We search for the biaxial strain in the (001) plane that brings the band gap of SiGeO4 (Cmmm) to 3.30 eV ± 0.03 eV, using SCAN in VASP 6.6.1. Structure relaxation had been done beforehand with PBEsol. The accessible settings are limited to -2, -1, 0, +1 and +2 %.

We start at 0 % and obtain 3.58 eV. With the value too high and only one point so far, the next calculation is placed at −1 %, which yields 3.72 eV. A straight line through the last two results puts the target near +2.0 %. We run the nearest available setting, +2 %, and get 3.32 eV. This is within the tolerance, so the search ends after three runs.

The table gives every run in the order of execution.

```
strain (%)  band gap (eV)
0                    3.58
−1                   3.72
2                    3.32
```